## On the pressure required for a given lattice parameter c in Lu4Ti3O12 (R-3)

The question addressed here is what pressure gives Lu4Ti3O12 (R-3) a lattice parameter c of 25.0727 Å, allowing a deviation of 0.0900 Å. It is answered by calculations with MACE-MPA-0 in MACE. The available settings are limited to 0, 4, 8 and 16 GPa.

A first calculation at 0 GPa gives a value of 25.5667 Å. The result up to this point is too high. Given that pressure usually shortens the lattice parameters, the setting 4 GPa is taken next, and it gives 25.1186 Å. This result is close enough to the target, within the stated tolerance, and the search ends at this point.